### Minimum optical phonon frequency of C (diamond) as a function of biaxial strain in the (001) plane

Target: a minimum optical phonon frequency of 1321.76 cm⁻¹ ± 9.00 cm⁻¹ for C (diamond). Setting varied: biaxial strain in the (001) plane. Method: r2SCAN in VASP. Runs are available only at -2, -1, +1 and +2 %.

At +2 %, the starting point, the result is 1270.65 cm⁻¹. The first result, obtained at the outermost setting, is under the target. All remaining settings therefore lie in one direction, and the next run, with +1 %, gives 1296.93 cm⁻¹.

The last step went the right way but not far enough, so the next run is at -1 %. It gives 1340.39 cm⁻¹. The available settings do not reach 1321.76 cm⁻¹ within the tolerance. It lies between the results for -1 % and +1 %, which are neighbours. -1 % is nearest, with 1340.39 cm⁻¹. By linear interpolation, the target corresponds to about -0.1 %.

The following table gives every run in the sequence in which it was carried out.

| strain (%) | min. optical phonon at Γ (cm⁻¹) |
|---|---|
| 2 | 1270.65 |
| 1 | 1296.93 |
| -1 | 1340.39 |